At what biaxial strain in the (110) plane does the strain normal to the plane of Sn (diamond) reach 0.520 %, within 0.070 %? Calculations with r2SCAN in the unnamed plane-wave code answer this. The available settings are -1, -0.5, +0.5 and +1 %. No others can be computed.

The first run, at -0.5 %, gives 0.315 %.

So far the result is too low. We know that a crystal that is stretched in a plane usually gets thinner across it. That points to -1 %, which gives 0.643 %.

The search ends without a match. The target, 0.520 %, lies between the results for -1 % and -0.5 %, and both miss the tolerance. Closest: -1 %, giving 0.643 %. Linear interpolation puts the target near -0.81 %.